### Which biaxial strain in the (001) plane gives Sn (diamond) the required mean nearest-neighbour distance

We search for the biaxial strain in the (001) plane that brings the mean nearest-neighbour distance of Sn (diamond) to 2.8718 Å within 0.0010 Å, using PET-OMat-S in UPET 0.3.1. The setup permits calculations at -1.5, -0.75, 0, +0.75 and +1.5 % and at no other settings.

Starting at 0 %, the result is 2.8810 Å. The current result is too high, and stretching a crystal usually moves its atoms apart. The search therefore tries −0.75 % next and obtains 2.8745 Å. Progress is in the right direction but insufficient, so we push on to −1.5 %. This gives 2.8685 Å. The available settings do not include one that hits the target. Settings −1.5 % and −0.75 % are adjacent and their results enclose 2.8718 Å, but both miss the tolerance. Setting −0.75 % gives the closer value, 2.8745 Å. A straight line through the two results crosses the target at about −1.09 %.

The runs described above appear below in chronological order.

```
strain (%)  mean nearest-neighbour distance (Å)
0                                        2.8810
−0.75                                    2.8745
−1.5                                     2.8685
```